For Ti3NbO8 (C2/m), the question is which biaxial strain in the (100) plane yields a mean nearest-neighbour distance of 1.974 Å within 0.002 Å. Calculations with PET-MAD-S 1.6, carried out in UPET 0.3.1, provide the answer. No settings other than -2.4, -1.2, 0, +1.2 and +2.4 % were considered in the runs.

Starting at +2.4 %, the result is 1.991 Å. The current value is too high, and the physics offers a clear guide here: stretching a crystal usually moves its atoms apart. Following this, the search turns to +1.2 %, where the value is 1.983 Å.

A straight line through the last two runs reaches the target at about -0.2 %. The nearest available setting is 0 %, which gives 1.973 Å. This meets the target of 1.974 Å within the tolerance, which concludes the search after three runs.